# Tuning the mean nearest-neighbour distance of YNbO4 (P2/c) by biaxial strain in the (010) plane

To find out which biaxial strain in the (010) plane brought the mean nearest-neighbour distance of YNbO4 (P2/c) to 1.987 Å (within 0.001 Å), I did a series of calculations in SevenNet 0.13.0 with SevenNet-l3i5. Only the settings -2, -1, 0, +1 and +2 % were available for runs, so I could not check anything in between.

At 0 %, the first result was 1.996 Å. With the result too high, I used the fact that stretching a crystal usually moves its atoms apart to pick the side of the next step. -2 % gave 1.983 Å.

Drawing a straight line through the last two results put the target at roughly -1.4 %, so I ran the closest available setting, -1 %. It gave 1.989 Å. The target of 1.987 Å could not be reached with the available settings. It sat between the results for the adjacent settings -2 % and -1 %, neither of which was within the tolerance. -1 % was the closer one, at 1.989 Å, and linear interpolation suggested about -1.3 %.